## On the share of Pt replaced by Ni required for a given volume per atom of TiPtGe (half-Heusler)

The task is to find the share of Pt replaced by Ni at which the volume per atom of TiPtGe (half-Heusler) reaches 14.63 Å³, within 0.10 Å³. This is answered by calculations with PBEsol in the unnamed code. The settings for which runs can be made are limited to 0, 25, 50, 75 and 100 %. Values between or beyond these cannot be calculated.

The search begins at 50 %, where the result is 15.97 Å³.

As the value exceeds the target and one point gives no direction, a second calculation is carried out at 0 %. It yields 17.29 Å³.

The direction of the last step was wrong. The next run, at 75 % on the other side, gives 15.30 Å³.

The last step was in the right direction but not large enough, and the next run, at 100 %, gives 14.58 Å³.

This is within the tolerance, and the search ends here.